This section locates the pressure at which the calculated net spin moment per atom of SrZrFe4 (F-43m) equals 1.076 μB, within 0.010 μB. All runs use PBE in FLEUR. Calculations are available only at 0, 4, 8, 12 and 16 GPa.

A first calculation at 16 GPa returns 0.896 μB. The opening run at the edge of the range produced a value that is too low. With one side excluded, the search continues at 8 GPa, which yields 0.989 μB. A straight line through the last two runs reaches the target at about 0.5 GPa. The nearest available setting, 0 GPa, gives 1.182 μB. The last two results, joined by a straight line, meet the target at roughly 4.4 GPa. At 4 GPa, the nearest setting, the calculation yields 1.074 μB. This value falls inside the tolerance, which concludes the search.

For reference, each run is listed below in order of execution.

| pressure (GPa) | net moment per atom (μB) |
|---|---|
| 16 | 0.896 |
| 8 | 0.989 |
| 0 | 1.182 |
| 4 | 1.074 |